This memo tracks a search over 13 crystals that contain calcium. Target elastic constant C33: 49 GPa, within 5 GPa. Runs use LDA in SIESTA 5.4.2, one crystal at a time.

The candidates and their mean nearest-neighbour distance, as found in earlier calculations, are as follows.

```
candidate,mean nearest-neighbour distance (Å)
NaCaP (P-62m),2.8483
CaPb2Bi2 (P-3m1),3.2191
Ca2SbI (P3m1),3.0391
Ca2PI (P3m1),2.8660
CaSiGe (R3m),2.6473
CaAs2C (R-3m),2.0645
CaAg2GeO4 (I-42m),1.9562
CaPbSe2 (R-3m),2.9517
Ca2BiI (P3m1),3.0736
Ca4SbPO (I4mm),2.5484
CaMg2Bi2 (P-3m1),2.9647
Ca2MgAsN (P4/mmm),2.3982
CaCN2 (R-3m),1.5387
```

Earlier results for crystals that contain calcium show that a larger mean nearest-neighbour distance mostly goes with a lower elastic constant C33. This guides the choice. Run 1 is CaSiGe. The elastic constant C33 comes out at 139 GPa. Above target. Next candidate: CaPb2Bi2, whose mean nearest-neighbour distance is larger at 3.2191 Å. Result: 48 GPa. That matches the target of 49 GPa. This is the crystal sought.